# Determination of the biaxial strain in the (0001) plane yielding a specified strain normal to the plane for SiC (R3m)

Calculations with EDIP in LAMMPS 22 Jul 2025 were used to find the biaxial strain in the (0001) plane at which SiC (R3m) attains a strain normal to the plane of -1.3 %, within 0.1 %. Results can be obtained at -2.4, -1.2, +1.2 and +2.4 %, and at no other settings.

The first run, at -2.4 %, gave 1.1 %. Because a crystal that is stretched in a plane usually gets thinner across it, a value that is too high indicates on which side the next setting should lie. Accordingly, -1.2 % was tried, with a result of 0.6 %. According to a straight line through the two latest results, the target lies at about +3.4 %. At +2.4 %, the nearest possible setting, -1.3 % was obtained. With this, the target was reached to within the tolerance after three runs in total.